This memo reports a search for the pressure at which SiGePb2C4 (P3m1) has a minimum direct gap of 0.967 eV, to within 0.030 eV. All runs use PW91 in PySCF. All geometries come from an earlier relaxation with PBE. Only the following settings can be checked: 0, 5, 10 and 15 GPa.

Run 1 was made at 0 GPa and gave 0.741 eV. Run one was made at the end of the range and returned too low a value. That leaves settings on one side only. 5 GPa comes next and gives 0.966 eV. This lies within tolerance of the target of 0.967 eV, and the search ends after two runs.